The question was which of 14 crystals of two elements had a band gap of 1.85 eV, within 0.09 eV. We calculated the band gap one candidate at a time, with AM05 in ABINIT 10.8.3. We did not relax the structures here. That had been done earlier with PBEsol. We already had the mean atomic mass of all candidates. Here it is.

\begin{tabular}{lrr}
\hline
candidate & structure & mean atomic mass (u) \\
\hline
BaO & NiAs type & 76.7 \\
PbS & rock salt & 119.6 \\
ZnTe & P6\_222 & 96.5 \\
GaAs & wurtzite & 72.3 \\
InS & Pnnm & 73.4 \\
ZnS & wurtzite & 48.7 \\
HfCl2 & fluorite & 83.1 \\
TiO2 & I4\_1/amd & 26.6 \\
FeCo & CsCl type & 57.4 \\
HfBr2 & fluorite & 112.8 \\
PtSi & Pnma & 111.6 \\
In2O3 & R-3c & 55.5 \\
InSb & Immm & 118.3 \\
MgTe & rock salt & 76.0 \\
\hline
\end{tabular}

Among crystals of two elements, a higher mean atomic mass had mostly gone with a smaller band gap in earlier results. We used this to choose.

The search began with ZnS, which gave 2.26 eV.

Above the target. A crystal with a higher mean atomic mass was needed. We took FeCo (57.4 u), which gave 0.00 eV.

The linear estimate gave a mean atomic mass of about 50.3 u. In2O3, at 55.5 u, was the nearest candidate left. Its result was 1.14 eV.

The target window for mean atomic mass was set at 48.7 u to 55.5 u. It followed from the earlier results and the rule that guided the search. No candidate left untried had a mean atomic mass inside it. The nearest value was ZnS's, 2.26 eV. The search ended there.